### Search over share of O replaced by N for a target gap between filled and empty levels in Si3SnO8 (Cmmm)

The task is to find the share of O replaced by N at which the gap between filled and empty levels of Si3SnO8 (Cmmm) reaches 2.5 eV, within 0.7 eV, using LDA calculations in GPAW 26.7.0. The available settings were limited to 0, 3.12, 6.25 and 12.5 %.

With the setting at 3.12 %, the first result is 0.4 eV. A second run at 0 % is needed, because the value is too low and one point alone does not show the direction. It gives 3.7 eV. Between 0 % and 3.12 %, two neighbouring settings, the result passes through 2.5 eV, but neither one lies within the tolerance. The nearest result is 3.7 eV for 0 %. A straight line between them would reach the target at roughly 1.1 %.